For GaAlAs2 (Pmn2_1), which share of As replaced by P gives a formation energy of -0.49 eV/atom within 0.01 eV/atom? Calculations with PBEsol in VASP 6.6.1 answer this. The run grid is fixed at 0, 25, 50, 75 and 100 %. Points between these settings cannot be run.

At 75 %, the first calculation gives -0.46 eV/atom.

Above target. We try 100 % to learn which way to move. It gives -0.49 eV/atom.

This is within the tolerance. The search ends after two runs.